For GaAl3As4 (Amm2), the share of As replaced by Sb giving a formation energy of -0.266 eV/atom (within 0.010 eV/atom) is determined by PET-OMat-S calculations in UPET. Only the settings 0, 25, 50, 75 and 100 % are accessible to the calculations.

We start at 0 % and obtain -0.443 eV/atom. With the value of the first run too low at the extreme setting, the search can proceed in one direction only. It continues with 25 %, giving -0.333 eV/atom. A straight line through the last two runs reaches the target at about 40 %. The nearest available setting, 50 %, gives -0.264 eV/atom. The result meets the target of -0.266 eV/atom within tolerance, so the search stops here, after three runs.